We sought the strain along [001] under uniaxial stress at which the uniaxial stress of ZnSnAsP (I2_12_12_1) reaches -1.023 GPa to within 0.100 GPa, using PBEsol calculations in GPAW 26.7.0. Runs are available at -1.5, -0.75, +0.75 and +1.5 % and at no other settings.

At +1.5 %, the initial run gave a value of 1.035 GPa.

The value obtained so far was too high. Since more stretching needs more tensile stress, the next run used +0.75 %, which gave 0.512 GPa.

A linear estimate based on the last two runs places the target near -1.45 %. We therefore calculated at -1.5 %, the closest available setting, and obtained -0.981 GPa.

With this value inside the tolerance, the search was concluded.